Finding the volume per atom that gives Zn (diamond) a chosen pressure

Using BLYP in VASP, we look for the volume per atom that brings the pressure of Zn (diamond) to -0.6 GPa, within 0.2 GPa. You may choose only among 24.44, 25.551, 27.771, 28.884 and 31.105 Å³, since no other settings can be run.

We start at 31.105 Å³. This gives -1.2 GPa. At this point the value is too low. It is known that a smaller volume means a higher pressure, so the search moves to 27.771 Å³. The result there is 0.1 GPa. If we draw a straight line through the last two results, it meets the target at roughly 29.6 Å³. We use the closest setting, 28.884 Å³, and obtain -0.5 GPa. With this result close enough to -0.6 GPa, the search ends after three runs.